# Progress on adjusting biaxial strain in its plane to bring the electron affinity of BiSb3Te2Se4 (single layer) to a target value

For BiSb3Te2Se4 (single layer), the task is to tune the biaxial strain in its plane until the electron affinity is 4.86 eV, within 0.02 eV. Each setting is calculated with PBE in VASP. The setup allows runs at -1.6, -0.8, 0, +0.8 and +1.6 % only, and nothing in between.

The search begins at -0.8 %, with a result of 4.69 eV. The value is below the target. With only one point we cannot yet see the direction, so the next run was at +0.8 %, giving 4.87 eV. That result falls inside the tolerance, and the search ends after two runs. Interpolated between the calculated points, the value 4.86 eV is reached at roughly +0.711 %.